The question is which of 9 crystals that contain silicon has a volume per atom of 12.61 Å³, within 0.10 Å³. The volume per atom is calculated with MS2 in VASP, one candidate at a time. Below is the mean atomic mass of each candidate, known before the search.

| candidate | structure | mean atomic mass (u) |
|---|---|---|
| NiSi | Pmmn | 43.39 |
| Hf2SiPbO8 | P2 | 60.02 |
| Mg2SiO4 | spinel | 20.10 |
| Si3Sn3N8 | Pm | 39.46 |
| ZrCo2Si2 | I4/mmm | 53.05 |
| HfSi2GeO8 | I-4m2 | 36.27 |
| OsSi | CsCl type | 109.16 |
| ZnSiN2 | R3m | 30.37 |
| Zr3Si5C8 | P-4 | 31.89 |

Candidates are chosen with one trend in mind. In earlier results for crystals that contain silicon, those with a higher mean atomic mass mostly show a larger volume per atom.

1. The first candidate is ZnSiN2. Its volume per atom comes out as 10.40 Å³.
2. The last result is too low. A higher mean atomic mass should help, so Hf2SiPbO8 (60.02 u) is calculated. It gives 11.23 Å³.
3. This is too low. So a crystal with a higher mean atomic mass is next: OsSi, with 109.16 u. It gives 12.61 Å³.

The search is complete after three runs. This crystal meets the target.